The aim was to find the biaxial strain in the (001) plane at which the volume per atom of AlF3 (ReO3 type) reached 11.20 Å³, within 0.03 Å³. This was answered with LDA calculations in VASP 6.6.1. No runs were possible between or beyond the listed settings, which were -3, -2, -1 and 0 %.

The first run, at 0 %, gave 11.37 Å³. The next setting, -2 %, was chosen on the side indicated by the fact that stretching a crystal usually gives it more volume, as the value so far was too high. It gave 10.98 Å³. A linear estimate from the last two runs put the target at about -0.9 %. The run was made at -1 %, the nearest available, and gave 11.18 Å³. The result fell within the tolerance, and no further runs were needed.